# Picking from crystals that contain cobalt by minimum optical phonon frequency

Search among 8 crystals that contain cobalt for a minimum optical phonon frequency of 210.07 cm⁻¹, tolerance 7.00 cm⁻¹. Each candidate run separately with PBE in Quantum ESPRESSO 7.5.

Below is the bulk modulus for every candidate, taken from earlier calculations.

\begin{tabular}{lrr}
\hline
candidate & structure & bulk modulus (GPa) \\
\hline
TiTaAl5Co & P4/mmm & 130.34 \\
CoCu & P4/nmm & 166.43 \\
CoAg & P4/nmm & 121.59 \\
ZrCoAs & half-Heusler & 152.42 \\
TiAl5CoW & P4/mmm & 138.75 \\
TiCoAs & half-Heusler & 173.09 \\
VCoSi & half-Heusler & 191.95 \\
ZrCoP & half-Heusler & 167.34 \\
\hline
\end{tabular}

For crystals that contain cobalt, a higher bulk modulus mostly goes with a higher minimum optical phonon frequency. That is from earlier results. We use it to pick the next candidate.

1. First calculation, ZrCoP: 254.59 cm⁻¹.
2. Over target, so lower bulk modulus next. Candidate ZrCoAs, bulk modulus 152.42 GPa. Result: 213.18 cm⁻¹.

This is the crystal we were looking for. The search ends.